# Pressure and the Fermi velocity of CsO2 (I4/mmm)

The aim is to find the pressure for which CsO2 (I4/mmm) has a Fermi velocity of 1.12 ×10⁵ m/s, to within 0.01 ×10⁵ m/s. Calculations with r2SCAN, carried out in VASP 6.6.1, serve this purpose. Results can be obtained at 0, 2, 4 and 6 GPa, and at no other settings.

A first calculation is carried out at 2 GPa and returns 1.02 ×10⁵ m/s. As the value is too low and the direction of change is not yet known, a second run at 4 GPa is performed, with a result of 1.09 ×10⁵ m/s. Since the previous change was in the right direction but too small, the setting is advanced to 6 GPa, where the result is 1.14 ×10⁵ m/s. Although the results for the adjacent settings 4 GPa and 6 GPa enclose the target of 1.12 ×10⁵ m/s, both lie outside the tolerance. Of the two, 6 GPa gives the closer value, 1.14 ×10⁵ m/s. On a linear interpolation the target would be reached at about 5.2 GPa.

The table that follows lists each run in the order in which it was made.

```json
[
  {"pressure (GPa)": 2, "mean Fermi velocity (×10⁵ m/s)": 1.02},
  {"pressure (GPa)": 4, "mean Fermi velocity (×10⁵ m/s)": 1.09},
  {"pressure (GPa)": 6, "mean Fermi velocity (×10⁵ m/s)": 1.14}
]
```